**Sr2HfTiO6 (P4/mmm): finding the pressure that gives a chosen band gap**

Goal: find the pressure at which Sr2HfTiO6 (P4/mmm) has a band gap of 3.336 eV (±0.006 eV). All runs used HSE06 in VASP. The crystal structures used here were relaxed with PBE first. Runs are only available at 0, 1.5, 3, 4.5 and 6 GPa.

First run at 0 GPa, result 3.249 eV. Since the starting run used an extreme setting and fell short, everything left lies on one side of it. 1.5 GPa is next and gives 3.280 eV. The last two runs, joined by a straight line, put the target near 4.2 GPa. The closest available, 4.5 GPa, gives 3.337 eV. This is within the tolerance, and the search is done.